To find which of 17 films that contain magnesium reaches an ionisation energy of 5.52 eV (within 0.10 eV), I ran HSE06 in VASP 6.6.1 on one candidate after another. The crystal structures come from a prior PBE relaxation. The table below lists the band gap of every candidate, as known from earlier calculations.

```
candidate        crystal structure                     film  band gap (eV)
Mg5Te2S3(100)                I-4m2                    6.4 Å            2.7
MgPbTeSe(11-20)                R3m                    4.3 Å            2.6
MgZnTe2(100)                Pmn2_1                    8.9 Å            3.1
MgPbSeS(11-20)                 R3m                    4.0 Å            3.3
MgZnO2(11-20)                 R-3m                    4.6 Å            1.6
Mg2Si(110)                       –  11 Å, Mg at the surface            0.7
CaMg2Bi2(11-20)              P-3m1                    4.8 Å            1.7
MgAl2N2(11-20)                R-3m                    6.1 Å            1.5
BaCaMg4N4(110)                   –  11 Å, Ca at the surface            0.6
Mg2TeSe(10-10)                   –   7 Å, Se at the surface            2.3
MgPbO2(100)                 P4/nmm                    9.6 Å            2.3
MgO(001)                 rock salt                   10.6 Å            4.9
MgZn2O3(110)                Cmc2_1                    9.7 Å            3.5
MgSnPb4S6(110)                P2/m                    7.2 Å            2.0
Mg2GeSe3(11-20)              P-3m1                    3.9 Å            3.0
Mg5Se2S3(11-20)                R3m                    6.2 Å            3.8
Mg2ZnO3(001)                  Immm                   13.6 Å            2.8
```

Among films that contain magnesium, a larger band gap has mostly gone with a higher ionisation energy in earlier results. I relied on that when picking candidates.

I began with Mg2TeSe(10-10). Its ionisation energy comes out at 6.09 eV. Since the value is too high, the next choice is MgZnO2(11-20), whose band gap is smaller at 1.6 eV. The result is 5.27 eV. A straight line through the last two results puts the target at a band gap of about 1.8 eV. Of the candidates left, CaMg2Bi2(11-20) comes nearest with 1.7 eV, and it gives 4.81 eV. That result for CaMg2Bi2(11-20) goes against the trend, so the band gap alone doesn't decide it. I continued from this point. To bring the value up, MgSnPb4S6(110) is chosen for its larger band gap (2.0 eV). Result: 5.47 eV. So this crystal is the answer, after four runs.